**Finding the strain along [110] under uniaxial stress that gives AlP (zinc blende) a target volume per atom**

The task is to find the strain along [110] under uniaxial stress at which AlP (zinc blende) has a volume per atom of 20.302 Å³, within 0.007 Å³. Calculations with PET-OMat-S+D3(BJ) in UPET 0.3.1 provide the answer. Only the settings -0.5, 0, +0.5 and +1 % are available for runs.

A first calculation at 0 % gives 20.261 Å³. So far the result is too low. We know that stretching a crystal usually gives it more volume. This tells us which side to search, and the next run uses +1 %, which gives 20.350 Å³. A straight line through the last two runs reaches the target at about +0.46 %. The nearest available setting is +0.5 %, which gives 20.305 Å³. This lies within the tolerance, so the search stops.

The table below lists every run described above, in the order in which they were made.

| strain (%) | volume per atom (Å³) |
|---|---|
| 0 | 20.261 |
| 1 | 20.350 |
| 0.5 | 20.305 |